Which of 9 crystals that contain gallium has a minimum direct gap of 1.8 eV, within 0.1 eV? The minimum direct gap is calculated for one candidate at a time with HSE06 in VASP. The structures used here come from an earlier relaxation with PBEsol.

The table below lists the mean atomic mass already known for each candidate.

\begin{tabular}{lrr}
\hline
candidate & structure & mean atomic mass (u) \\
\hline
Sc4Al2GaInN8 & Cmmm & 33.1 \\
Al3GaSb4 & R3m & 79.7 \\
AlGa4P5 & R3m & 46.1 \\
VGaS4 & Cmcm & 41.5 \\
YScGaN3 & Cmmm & 40.9 \\
Ga2BP3 & P3m1 & 40.5 \\
Ga2S3 & Cc & 47.1 \\
GaTlAsP & R3m & 95.0 \\
La2Sc4GaInN8 & Cmmm & 47.1 \\
\hline
\end{tabular}

Earlier results for crystals that contain gallium show that those with a higher mean atomic mass mostly have a smaller minimum direct gap. This guides the choice. The search starts with Sc4Al2GaInN8, which gives 2.0 eV. To bring the value down, Ga2BP3 is taken next, with a higher mean atomic mass of 40.5 u. It gives 1.7 eV. This is the crystal sought, and the search ends.